# Finding the strain along [001] under uniaxial stress at which Y2AlGa2InN6 (P1) reaches a set volume per atom

I want the strain along [001] under uniaxial stress that brings the volume per atom of Y2AlGa2InN6 (P1) to 13.70 Å³, within 0.01 Å³, and I find it through PET-OMAD-S calculations in UPET. Runs are possible at -1.5, -0.75, 0, +0.75 and +1.5 %, and at no settings outside this list.

The run at 0 % comes first and gives 13.64 Å³. At this point the result was too low. It is known that stretching a crystal usually gives it more volume, so the next run used +1.5 % and gave 13.70 Å³. The search is complete after two runs, as the result falls within the tolerance.